We look for the biaxial strain in the (001) plane at which the volume per atom of K4AgAuSbAs (Cm) reaches 31.1 Å³ within 0.1 Å³, and answer this with PET-OMAD-S calculations in UPET 0.3.1. Only the settings -0.75, 0, +0.75 and +1.5 % are open to calculation.

We start at 0 % and obtain 30.8 Å³. The current result is too low. It is known that stretching a crystal usually gives it more volume. The search accordingly steps to +0.75 %, where the value becomes 31.1 Å³. The value falls within the tolerance, and the search concludes here.